Among 10 crystals that contain silicon, one with a minimum direct gap of 2.2 eV is sought, within 0.2 eV. The candidates are calculated one by one with vdW-DF3-opt2 in Quantum ESPRESSO. For reference, the table gives the volume per atom of all candidates. The numbers are from earlier calculations.

```
candidate              volume per atom (Å³)
ZrSi5N8 (I-4)                        10.645
Si5Sn (I-4m2)                        22.461
CdAg2SiTe4 (I-42m)                   31.229
SiPb2O4 (I4/mmm)                     12.819
SiO2 (CdI2 type)                      9.535
ZnSiSbAs (I2_12_12_1)                24.641
Mg2Si (antifluorite)                 21.205
Cd2SiO4 (I4/mmm)                     10.560
Si3N4 (P6_3/m)                       10.578
Sr2SiO4 (I4/mmm)                     12.002
```

For crystals that contain silicon, earlier data link volume per atom and minimum direct gap in opposite directions. A larger volume per atom mostly comes with a smaller minimum direct gap. The search follows this link.

First, SiO2 is calculated. It gives 6.2 eV. This is too high. So a crystal with a larger volume per atom is next: ZnSiSbAs, with 24.641 Å³. It gives 0.3 eV. A straight line through the last two results puts the target at a volume per atom of about 19.776 Å³. Of the crystals left, Mg2Si comes nearest, with 21.205 Å³. It gives 1.9 eV. The last result is too low. A smaller volume per atom should help, so SiPb2O4 (12.819 Å³) is calculated. It gives 2.1 eV. This crystal reaches 2.2 eV within the tolerance. The search stops here.